### Identifying a crystal among crystals of three elements with a required mean nearest-neighbour distance

The aim is to find, among 12 crystals of three elements, a crystal whose mean nearest-neighbour distance is 2.4222 Å to within 0.0400 Å. Candidates are calculated one after another using PET-MAD-S 1.6+D3(BJ) in UPET 0.3.1.

The mean atomic mass of each candidate is already known and is listed below.

```
candidate	mean atomic mass (u)
InB7N8 (Imm2)	18.9
AlPS4 (P-42c)	31.0
Al5Ga3N8 (Cm)	28.5
Na4SeS (P4/mmm)	33.8
GeSiC2 (P-4m2)	31.2
Cs2PdBr6 (Fm-3m)	94.6
Sc5In2N7 (C2/m)	39.5
Hf3Ge3N8 (C2)	61.8
ZnHgS2 (P-4m2)	82.5
KClO3 (P2_1/m)	24.5
WMoS4 (P-6m2)	68.0
Ca3PbI8 (P-3m1)	111.9
```

For crystals of three elements, previous results indicate that the mean nearest-neighbour distance is mostly larger where the mean atomic mass is higher. The choice of candidates is guided accordingly.

Cs2PdBr6 is calculated first. Its mean nearest-neighbour distance is 2.7719 Å. The result is too high, so a crystal with a lower mean atomic mass is taken next: WMoS4, with a mean atomic mass of 68.0 u. It gives 2.4061 Å. This candidate satisfies the target within the tolerance, which completes the search after two runs.